For TiN (rock salt), we search for the thickness of a film with (001) faces that yields a work function of 2.842 eV within 0.010 eV, running PBE calculations in CP2K. All calculations start from structures that PBEsol had already relaxed. Only the settings 4.2, 8.4, 12.6 and 16.8 Å enter the calculations, so the answer must come from among them.

The first run, at 4.2 Å, gives 2.495 eV.
The initial run, at the extreme setting, undershoots. Since nothing lies further out, the search continues inward with 8.4 Å, which returns 2.700 eV.
Still short of the target after a step in the right direction, the search proceeds to 12.6 Å and finds 2.839 eV.
This is within the tolerance of the target value, so the search ends.